# Tuning the volume per atom of InS (I4/mmm) through the pressure

Which pressure brings the volume per atom of InS (I4/mmm) to 21.298 Å³, within 0.020 Å³? PBEsol calculations in VASP 6.6.1 give the answer. Calculations can be done at 0, 0.5, 1 and 1.5 GPa and at no other settings.

A first run at 0 GPa yields 21.751 Å³. Because pressure lowers the volume per atom, a value that is too high points to 1 GPa as the next setting. It gives 21.440 Å³.

The linear estimate from the last two runs is about 1.46 GPa, so the next run is at 1.5 GPa, the nearest setting: 21.292 Å³. The result is within tolerance, which ends the search after three runs.

The table lists every run from this page in the order it was made.

```
pressure (GPa)  volume per atom (Å³)
0                             21.751
1                             21.440
1.5                           21.292
```